## Tuning the ionisation energy of SiC (wurtzite) by thickness of a hydrogen-capped film with (11-20) faces

The question for this entry: at which thickness of a hydrogen-capped film with (11-20) faces does the ionisation energy of SiC (wurtzite) reach 5.479 eV, within 0.020 eV? We answer it with r2SCAN calculations in VASP 6.6.1. Only 4.6, 6.2, 7.7 and 9.2 Å are available as settings for a run.

Starting point: 4.6 Å, which gives 5.682 eV. Because the first run already used an extreme setting and its value was too high, the search can only move in one direction. We tried 7.7 Å next, which gives 5.337 eV. One run at 4.6 Å and one at 7.7 Å enclose the target, so we try 6.2 Å between them. The result is 5.474 eV. The result lies within the tolerance, and we stop the search at this point.